### Adjusting the in-plane stress of Mo2Te2SeS (P3m1) by biaxial strain in the (0001) plane

Using rev-vdW-DF2 in Quantum ESPRESSO, we look for the biaxial strain in the (0001) plane at which Mo2Te2SeS (P3m1) reaches an in-plane stress of -4.3 GPa, allowing a deviation of 0.4 GPa. We cannot choose the setting freely, because runs are possible only at -2, -1, +1 and +2 %.

Our first run is at -1 %. It gives -1.9 GPa.

As more stretching needs more tensile stress, and the present value is too high, the search moves towards -2 %. With this setting we obtain -4.1 GPa. This is within the tolerance of the target, so the search ends here.